# The share of Si replaced by Al at which PtSi (Pnma) reaches a target lattice parameter c

At which share of Si replaced by Al does PtSi (Pnma) have a lattice parameter c of 5.948 Å, within 0.004 Å? We answer this question with r2SCAN calculations in VASP. Only the settings 0, 6.25, 12.5 and 25 % are open to us for calculations.

The first run, at 12.5 %, gives 5.989 Å. We are above the target but cannot yet tell which way to go, so we run at 6.25 % as well. This gives 5.966 Å. Drawing a straight line through the last two results, we place the target at about 1.4 %. At 0 %, the nearest setting we can use, the result is 5.946 Å. Since the value is within the tolerance, the search ends.